## Dependence of the band gap of W2Se3S (single layer) on the biaxial strain in its plane and choice of a working point

For W2Se3S (single layer), the biaxial strain in its plane is to be found at which the band gap comes to 1.52 eV ± 0.01 eV. Each setting is calculated with PW91 in PySCF 2.15.1. All calculations start from structures that were relaxed earlier with PBEsol. The possible settings for a run are limited to 0, +0.5, +1 and +2 %, so the answer has to be found among these values.

Run 1 is made at 0 %. It gives 1.73 eV. The value obtained at the extreme setting used first is too high. This leaves only the settings on one side to be examined, beginning with +1 %, for which the calculation gives 1.64 eV. Assuming a straight-line dependence through the last two runs, the target would be met at about +2.33 %. At +2 %, the nearest available setting, the result is 1.52 eV. This value satisfies the tolerance, so the protocol stops at this point.